We want to find the pressure that brings the change in volume per atom of Pt2Ge (P6_3/mmc) to -2.390 %, with a tolerance of 0.100 %, using PBEsol calculations in Quantum ESPRESSO 7.5. Only the settings 1.5, 3, 4.5 and 6 GPa are open to calculation, so the search proceeds over this list alone.

We begin at 1.5 GPa and obtain -0.792 %. The value from the first run, made at an extreme setting, is too high. Because no setting lies further out on that side, the search must turn toward the others, and the next run, with 4.5 GPa, gives -2.334 %. The result is within the tolerance of the target, so we stop here, having made two runs.